Goal: find the biaxial strain in the (0001) plane that gives VMoSe2S2 (P-6m2) a density of 5.474 g/cm³, to within 0.010 g/cm³. Each run is a PBE+D3(BJ) calculation in VASP. The search is limited to 0, +0.8, +1.6 and +2.4 %. Runs at other settings are not possible.

At 0 %, the first run gives 5.613 g/cm³.

The current value is too high, and stretching a crystal usually lowers its density. We therefore try +1.6 % and get 5.471 g/cm³.

This lies within the tolerance of the target. The search took two runs.